# Crystals that contain gallium: screening for a given formation energy

I looked for a crystal among 11 crystals that contain gallium with a formation energy of −0.8144 eV/atom, give or take 0.0300 eV/atom. Each candidate was calculated in turn with PBEsol in the unnamed code. For each candidate, the volume per atom from earlier calculations is as follows.

\begin{tabular}{lrr}
\hline
candidate & structure & volume per atom (Å³) \\
\hline
AlGa3GeSb2Te & Cm & 27.6 \\
AlGa2In3Sb6 & C2 & 31.6 \\
BaAl2Ga2 & Fmmm & 22.4 \\
Y2AlGaPd8 & Cmmm & 17.0 \\
AlGa3Bi4 & R3m & 31.8 \\
Ga4SiGeS2 & I-4 & 21.6 \\
Al2Ga3InP6 & Cm & 21.3 \\
TaGaCd2As4 & Pmm2 & 25.5 \\
Ga2SnPbAs2P2 & Cm & 21.4 \\
Y2ScGaN4 & Cm & 12.6 \\
AlGaSbN & P222\_1 & 18.3 \\
\hline
\end{tabular}

The choice follows a trend seen earlier among crystals that contain gallium, where a larger volume per atom mostly goes with a higher formation energy. First candidate: AlGa3Bi4, with 0.0682 eV/atom. Above the target, so I went to a smaller volume per atom. AlGaSbN (18.3 Å³) gives −0.1140 eV/atom. Too high. I moved to Y2ScGaN4, whose volume per atom is smaller at 12.6 Å³, and got −1.3708 eV/atom. A straight line through the last two results puts the target at a volume per atom of about 15.1 Å³. The nearest candidate left is Y2AlGaPd8 (17.0 Å³), and it gives −0.8061 eV/atom. That matches the target of −0.8144 eV/atom within the tolerance, so this crystal is the one, found after four runs.